We seek the strain along [1-100] under uniaxial stress at which TaW3Se4S4 (P3m1) has a mean nearest-neighbour distance of 2.4645 Å, to within 0.0006 Å, and we use PBE+D3(BJ) in the unnamed code to find it. The calculations cover only the settings -1.5, -1, -0.5 and 0 %.

We begin at 0 % and obtain 2.4754 Å.

So far the value is too high. Given that stretching a crystal usually moves its atoms apart, the search turns to -1 %, where the calculation yields 2.4678 Å.

The last two runs, joined by a straight line, point to roughly -1.43 %. We choose -1.5 %, the nearest available setting, and find 2.4642 Å.

The result is close enough to the target of 2.4645 Å, so no further run is needed.